We search 14 crystals of space group Pca2_1 for one with a band gap of 1.2 eV, within 0.2 eV. One candidate at a time is calculated with r2SCAN in VASP 6.6.1. The following table gives the volume per atom of the candidates, taken from earlier calculations.

```
candidate  volume per atom (Å³)
ZrO2                       11.4
GaAlN2                     10.9
PdPtTe4                    24.6
CoAsS                      14.3
ZrSe2                      23.4
TiSe2                      20.5
CdHgS2                     25.8
InAlN2                     12.7
BeSiN2                      8.6
HfS2                       19.6
HfSe2                      22.8
AlBN2                       7.9
WMoC                       12.5
PdPtS4                     17.1
```

To decide which candidate to try, we use what is known about crystals of space group Pca2_1. Earlier results show that those with a larger volume per atom mostly have a smaller band gap. We start with AlBN2, which gives 5.3 eV. The value exceeds the target, so a crystal with a larger volume per atom comes next. For TiSe2, with 20.5 Å³, the result is 0.3 eV. Linear estimate: a volume per atom of about 18.2 Å³. Nearest candidate left: PdPtS4, with 17.1 Å³. Result: 0.0 eV. Against the expected tendency, PdPtS4 moved the result away from the target. The volume per atom alone does not determine the outcome. The search goes on. To raise the result, we choose a smaller volume per atom. The candidate InAlN2 (12.7 Å³) gives 2.0 eV. From the last two results, a straight line points to a volume per atom near 14.5 Å³. CoAsS is nearest among those left, with 14.3 Å³, and gives 1.1 eV. This result is within the tolerance, so this is the crystal being sought.